We sought the biaxial strain in the (100) plane at which the mean nearest-neighbour distance of Al3Ga3In2N8 (Pm) reaches 1.9331 Å, within 0.0006 Å, using PBEsol calculations in VASP. The calculations are limited to -1, -0.5, 0, +0.5 and +1 %.

We started at 0 % and obtained 1.9363 Å. So far the result is too high. It is known that stretching a crystal usually moves its atoms apart. The search therefore moves to -1 %. There the value is 1.9305 Å.

From the last two runs, a linear estimate puts the target at about -0.55 %. The run at the nearest setting, -0.5 %, yielded 1.9334 Å. This meets the tolerance. In total, the search required three runs.

The table below lists all runs described above in the order in which they were performed.

| strain (%) | mean nearest-neighbour distance (Å) |
|---|---|
| 0 | 1.9363 |
| -1 | 1.9305 |
| -0.5 | 1.9334 |